**Which of the crystals of space group P31m that contain sulfur has the wanted Young's modulus**

The question is which of 8 crystals of space group P31m that contain sulfur has a Young's modulus of 49 GPa to within 1 GPa. The Young's modulus is obtained candidate by candidate from MACE-MPA-0+D3(BJ) calculations in MACE 0.3.16.

The following table gives the formation energy of every candidate, as found in earlier calculations.

| candidate | formation energy (eV/atom) |
|---|---|
| Al4TeSe2S | -0.617 |
| Ga3In9TeSe9S2 | -0.505 |
| Ga3In9Te2Se9S | -0.476 |
| Ga9In3Te2SeS9 | -0.586 |
| Ga9In3TeSe2S9 | -0.617 |
| AlGa9In2Se3S9 | -0.683 |
| Hf3Se5S | -1.438 |
| Al2Ga9InSe3S9 | -0.721 |

Since earlier results for crystals of space group P31m that contain sulfur show that a higher formation energy mostly comes with a lower Young's modulus, we choose the next candidate with this in mind.

The first candidate is Ga3In9TeSe9S2, whose Young's modulus comes out at 38 GPa. The value is too low. A lower formation energy should help, so we take Al2Ga9InSe3S9, whose formation energy is -0.721 eV/atom, and obtain 56 GPa. Since the result is above the target, we turn to a crystal with a higher formation energy, namely Ga9In3Te2SeS9 (-0.586 eV/atom). It gives 49 GPa. This crystal satisfies the target of 49 GPa, which ends the search.